### Which of the crystals that contain beryllium reaches the wanted band gap

Out of 12 crystals that contain beryllium, one with a band gap of 3.990 eV is sought, within 0.100 eV. Each candidate is calculated in turn with G0W0@PBE in ABINIT. Before these calculations, the structures had been relaxed with PBE. The table below gives the mean atomic mass of each candidate, known in advance.

```
candidate	mean atomic mass (u)
ZnBeO2 (P3m1)	26.6
LiBeBi (P6_3/mmc)	75.0
LiBeP (P4/nmm)	15.6
LiBeSb (P6_3/mmc)	45.9
Be2GaN2Cl (P-6m2)	25.2
ZnBeS2 (P3m1)	34.6
ZnBeCdS3 (P3m1)	47.2
ZnBeSe2 (P3m1)	58.1
BeCd2SeS2 (P3m1)	62.8
BeO (wurtzite)	12.5
LiBeBi (P4/nmm)	75.0
YBe2N2Cl (P-6m2)	28.4
```

For crystals that contain beryllium, earlier results show that the band gap is mostly smaller where the mean atomic mass is higher. This helps in choosing which candidate to try.

The first calculation, for LiBeBi (P6_3/mmc), gives 1.211 eV.

The value lies below the target, so the next candidate needs a lower mean atomic mass. ZnBeCdS3, with 47.2 u, gives 2.815 eV.

Joining the last two results by a straight line suggests a mean atomic mass of about 26.8 u. ZnBeO2, at 26.6 u, is the nearest remaining candidate and gives 3.955 eV.

That settles it: this is the crystal that was looked for.